Which of 16 crystals of space group Cm has a band gap of 5.067 eV, within 0.200 eV? The band gap is calculated with MS2 in GPAW, one candidate at a time. Structures used here come from an earlier relaxation with r2SCAN. For every candidate the mean atomic mass is available beforehand:

```
candidate    mean atomic mass (u)
YScAlN3                     33.81
Zn4Se3S                     66.31
KPH2SO3                     19.02
AlGaIn2AsP3                 61.77
ScZnCuSe3                   68.47
Mg4TeSeS2                   45.99
AlGa3P4                     45.01
AlGaIn2As3P                 72.76
AlGa6InN8                   42.01
Sc2SiGeO7                   27.51
TaWSi3Ge                    86.95
Ga8AsP7                     53.10
Si4Ge5Sn2C                  60.41
Al3In2Sb2P3                 64.70
AlGaIn2O6                   42.23
Si4GeSn2C                   54.30
```

In earlier results for crystals of space group Cm, those whose mean atomic mass is higher mostly have a smaller band gap. The selection follows this rule, restricted to crystals of space group Cm. The first candidate is Si4Ge5Sn2C, with a band gap of 0.000 eV. The result falls short of the target. Next is Sc2SiGeO7, whose mean atomic mass is lower at 27.51 u, and it gives 4.970 eV. This crystal is the one that was looked for. No further candidates are checked.